Target: a mean nearest-neighbour distance of 2.446 Å for ZnCdSeS (P3m1), within 0.001 Å. Setting: biaxial strain in the (0001) plane. Method: CHGNet 0.3.0 in the chgnet package. The available settings are limited to -1, 0, +1 and +2 %.

We start at 0 %, which gives 2.442 Å. The value so far is too low. Since stretching a crystal usually moves its atoms apart, the next run uses +2 %, which gives 2.452 Å. Using a straight line through the two latest runs, the estimate is about +0.8 %. The nearest setting available is +1 %. Result: 2.446 Å. This is close enough to 2.446 Å, and the search ends.